## Matching a set band gap within crystals that contain silicon

Which of 11 crystals that contain silicon has a band gap of 1.57 eV, within 0.09 eV? The band gap is calculated for one candidate at a time with r2SCAN in VASP.

For all candidates, the mean atomic mass is known beforehand:

```
candidate            mean atomic mass (u)
CoNi6PtSi8 (Pm)                        52
Si5Ge2Sn (Amm2)                        51
Ti2Mo2Si5Ge3 (Amm2)                    54
SnSiO4 (Cmmm)                          35
HfTaSi4 (C2/m)                         79
HfSiGeSnO8 (I-4m2)                     44
LiCu2Si (Heusler)                      41
Si2Ge (Imma)                           43
Si3SnC4 (P-43m)                        31
ZrTi2SiO8 (Cmmm)                       29
SiGeP2O (P2_1)                         36
```

In earlier results for crystals that contain silicon, the band gap is mostly smaller when the mean atomic mass is higher. This is used to choose the next candidate.

For CoNi6PtSi8, the first candidate, the band gap comes out as 0.00 eV. The value is below the target, so ZrTi2SiO8 comes next. Its mean atomic mass, 29 u, is lower, and its result is 2.22 eV. A linear estimate from the last two results gives a mean atomic mass of about 36 u. The closest remaining candidate is SiGeP2O (36 u), which yields 1.50 eV. The target value 1.57 eV is met by this crystal, and the search stops.